# Identifying a crystal with a specified density among crystals of space group I-42d

Among 12 crystals of space group I-42d, one with a density of 3.658 g/cm³ within 0.070 g/cm³ is sought. Each candidate is calculated separately using PBEsol in VASP 6.6.1. The following table gives the known mean atomic mass of every candidate.

```
candidate  mean atomic mass (u)
BeSiN2                       16
SiTe2                        94
SnTe2                       125
SiS2                         31
CaGeH2O4                     22
MgCdO2                       42
GaAlSb2                      85
ScAgS2                       54
BeSiAs2                      47
BSi2As                       35
CsInS2                       78
SiSe2                        62
```

Earlier results for crystals of space group I-42d show that those with a higher mean atomic mass mostly have a higher density. This was used to guide the choice.

The first candidate is SiS2, with a density of 2.357 g/cm³.

The value is below the target, and CsInS2, with a higher mean atomic mass of 78 u, is tried next. It gives 4.121 g/cm³.

A straight line through the last two results puts the target at a mean atomic mass of about 66 u. Of the candidates left, SiSe2 comes nearest, with 62 u, and it gives 4.048 g/cm³.

Because the result is too high, BeSiAs2 is calculated next, as its mean atomic mass of 47 u is lower. It gives 4.123 g/cm³.

The value for BeSiAs2 is further from the target than expected from its mean atomic mass, which shows that mean atomic mass is not all that counts. Because the result is too high, BSi2As is calculated next, as its mean atomic mass of 35 u is lower. It gives 3.646 g/cm³.

This crystal is therefore the one that was looked for.